Finding a crystal with a given elastic constant C44 among crystals of space group R-3m

The aim of this search is to find which of 12 crystals of space group R-3m has an elastic constant C44 of 28 GPa, within 3 GPa. The elastic constant C44 is calculated with PET-OMAD-S in UPET for one candidate at a time. Earlier calculations provide the mean nearest-neighbour distance of each candidate, and the table below summarises them.

```
candidate   mean nearest-neighbour distance (Å)
K4ZnAs2                                   2.894
K4CdAs2                                   2.977
Zn3In2                                    2.676
Ba2PI                                     3.289
Ba2AsCl                                   3.246
GaAuTe2                                   2.863
CsYS2                                     2.915
Ta2Nb3P5                                  2.476
SnN3                                      1.668
Mg7Te6Se                                  2.911
Co4CuPt3O8                                1.901
Al2Cu5Ag                                  2.484
```

Earlier results suggest a useful rule for crystals of space group R-3m: where the mean nearest-neighbour distance is larger, the elastic constant C44 is mostly lower. The search followed this rule in choosing candidates.

The first candidate is Ba2AsCl, and its elastic constant C44 comes out as 18 GPa.

As this is below the target, the next candidate is K4CdAs2, whose mean nearest-neighbour distance of 2.977 Å is smaller. Its calculation yields 5 GPa.

The calculation for K4CdAs2 departs from the expected trend and moves away from the target. This indicates that other factors besides the mean nearest-neighbour distance play a part. The search continues with the remaining candidates. Since the result lies below the target, the next candidate should have a smaller mean nearest-neighbour distance. This is Zn3In2, with 2.676 Å, and its calculation gives 13 GPa.

This is too low, so a crystal with a smaller mean nearest-neighbour distance is tried next: Ta2Nb3P5, whose mean nearest-neighbour distance is 2.476 Å. It gives 111 GPa.

A straight line through the last two results puts the target at a mean nearest-neighbour distance of about 2.645 Å. Of the remaining candidates, Al2Cu5Ag comes nearest, with 2.484 Å, and it gives 30 GPa.

This crystal is therefore the one that was sought, found after five runs.